Data on BN (single layer): share of B replaced by Al and the resulting band gap

At which share of B replaced by Al does the band gap of BN (single layer) come to 2.916 eV, within 0.010 eV? Calculations with PBE in GPAW are used to answer this. Calculations are available only at the following settings: 0, 25, 50, 75 and 100 %.

The search begins at 0 %, which gives 4.667 eV. With the first value too high at an end of the available range, all remaining settings lie on one side of it. Next comes 25 %, at which the result is 4.078 eV. A straight line through the last two runs reaches the target at about 74 %. The nearest available setting is 75 %, which gives 2.921 eV. This is within the tolerance, and the search ends after three runs.